This part looks for a crystal among 11 crystals of space group Cm whose minimum direct gap is 2.11 eV, with a tolerance of 0.08 eV. Candidates are calculated one after the other with r2SCAN+rVV10, using VASP. A separate method, PBE, was used to relax the crystal structures before these calculations were made.

Each candidate's mean atomic mass is known in advance and appears in the table below.

| candidate | mean atomic mass (u) |
|---|---|
| Al8GaInSb10 | 81 |
| Sc2AlGaO6 | 28 |
| Tl6SbAsO6 | 108 |
| Al8GaInP10 | 36 |
| GeSnS2 | 64 |
| K4P3Br3 | 49 |
| SiGe3 | 61 |
| ScInSe3 | 79 |
| Al3Ga2InN6 | 35 |
| Ga2InN3 | 49 |
| AlIn3P4 | 62 |

Earlier results for crystals of space group Cm show that those with a higher mean atomic mass mostly have a lower value of the minimum direct gap. This was used to guide the choice of candidates.

For the first candidate, ScInSe3, the calculated minimum direct gap is 0.91 eV. This is too low, so the next candidate has a lower mean atomic mass: K4P3Br3, with 49 u. It gives 2.12 eV. With this value inside the tolerance, this crystal is the one that was looked for.